## Finding the share of Si replaced by Sn that gives Si (diamond) the wanted bulk modulus

The question is at which share of Si replaced by Sn the bulk modulus of Si (diamond) reaches 34.39 GPa, within 3.00 GPa. We answer it with PBE calculations in VASP 6.6.1. We can only run the calculation at a fixed set of settings, namely 0, 37.5, 50, 75 and 100 %.

The first run, at 75 %, gives 43.78 GPa. That's over the target, and a single run doesn't show the direction. So we try 100 %, and that gives 35.56 GPa. So the result falls within the tolerance, and the search is finished after two runs.